Searching crystals that contain germanium for a given minimum direct gap

Which of these 10 crystals that contain germanium has a minimum direct gap of 3.401 eV, within 0.100 eV? We'll check them one by one, using PBE in FLEUR. The geometries here were relaxed with PBEsol first. These calculations used them as they were.

First, the mean atomic mass. We already have it for all of them:

<table>
<tr><th>candidate</th><th>structure</th><th>mean atomic mass (u)</th></tr>
<tr><td>Mg2GeO4</td><td>spinel</td><td>26.5</td></tr>
<tr><td>SiGe</td><td>Pmma</td><td>50.4</td></tr>
<tr><td>Ag2GeO2</td><td>C2/c</td><td>64.1</td></tr>
<tr><td>Zr4GeO10</td><td>I4/mmm</td><td>39.8</td></tr>
<tr><td>GeTeO4</td><td>Cmmm</td><td>44.0</td></tr>
<tr><td>Cs2GeCl6</td><td>Fm-3m</td><td>61.2</td></tr>
<tr><td>ZrGeO4</td><td>I-4m2</td><td>38.0</td></tr>
<tr><td>ZrGeO3</td><td>cubic perovskite</td><td>42.4</td></tr>
<tr><td>GePbTeSe</td><td>R3m</td><td>121.6</td></tr>
<tr><td>ZnGeO3</td><td>R-3</td><td>37.2</td></tr>
</table>

Here is a useful trend. Among crystals that contain germanium, when the mean atomic mass is higher, the minimum direct gap is mostly smaller. Earlier results show this. We follow it.

We start with Ag2GeO2. Its minimum direct gap comes out at 1.468 eV. Too low. So next we want a lower mean atomic mass. That's Mg2GeO4, at 26.5 u. It gives 3.341 eV. So this is the crystal we were looking for.